12 crystals that contain indium. Looking for a formation energy of -0.4673 eV/atom (within 0.0800 eV/atom). One calculation per candidate, r2SCAN in VASP. Below is the mean nearest-neighbour distance for every candidate, taken from earlier calculations.

| candidate | structure | mean nearest-neighbour distance (Å) |
|---|---|---|
| AlIn2Sb2P | P3m1 | 2.5973 |
| Li3In2CoO6 | C2/m | 2.0188 |
| Al3InP2O10 | P1 | 1.6665 |
| In5Hg | P-6m2 | 3.3169 |
| In4As3P | Pmm2 | 2.6032 |
| BeIn2P2S | P-6m2 | 2.3392 |
| LiInO | P4/mmm | 2.1534 |
| AlIn2SbN2 | I-4m2 | 2.2101 |
| In3Tl5Te4 | P3m1 | 3.1466 |
| InS | NiAs type | 2.8319 |
| Be3InBi2P | P-6m2 | 2.4548 |
| LiIn2Ge | F-43m | 3.0552 |

For crystals that contain indium, a larger mean nearest-neighbour distance mostly goes with a higher formation energy. That is from earlier results. We use it to pick the next candidate. Started with In5Hg. Got 0.0171 eV/atom. The value is too high. With a smaller mean nearest-neighbour distance of 3.0552 Å, LiIn2Ge is next and gives 0.0070 eV/atom. Too high. Next comes InS, whose mean nearest-neighbour distance is smaller at 2.8319 Å. Its result is -0.4868 eV/atom. So this crystal meets the target of -0.4673 eV/atom. Search finished after three runs.